This search determines the biaxial strain in the (0001) plane that gives AuSn (NiAs type) a density of 11.617 g/cm³ within 0.030 g/cm³. Each run is a PBEsol calculation in Quantum ESPRESSO. Results can be obtained for -2, -1, 0, +1 and +2 %, and for no setting in between or beyond.

The search begins at 0 %, which gives 11.675 g/cm³.

The next run uses +1 % and gives 11.517 g/cm³. It was chosen because the value so far is too high and stretching a crystal usually lowers its density.

Between 0 % and +1 % no further setting is available, and the target of 11.617 g/cm³ falls between their results. Neither is close enough. 0 % comes nearest with 11.675 g/cm³. A linear estimate puts the target at roughly +0.4 %.